Finding the number of layers that gives CdCl2 (R-3m) a chosen band gap

For CdCl2 (R-3m), the question is at which number of layers the band gap reaches 4.68 eV, within 0.02 eV. Calculations with r2SCAN+D3(BJ) in VASP 6.6.1 answer it one run at a time. Only the following settings can be computed: 1, 2, 3 and 5 layers.

The search opens at 3 layers, with a result of 4.36 eV. The value is below the target, but from one run we cannot yet tell which way the setting should change. A second run at 2 layers gives 4.46 eV. That was a move in the right direction, though it fell short. Going further, to 1 layer, gives 4.68 eV. This result is within the tolerance, which brings the search to an end.